To find the biaxial strain in the (111) plane that gives RuO4 (P-43n) an in-plane stress of 0.34 GPa (within 0.05 GPa), we ran a series of PET-MAD-S 1.6+D3(BJ) calculations in UPET. For this question, the choice is limited to -2.4, -1.2, +1.2 and +2.4 %, since those are the only settings at which runs are possible.

Starting at +1.2 %, we obtain 0.16 GPa. At this point the result is too low. It is known that more stretching needs more tensile stress. Following that, the next run uses +2.4 %, and the value there is 0.35 GPa. That meets the target within the tolerance, which ends the search after two runs.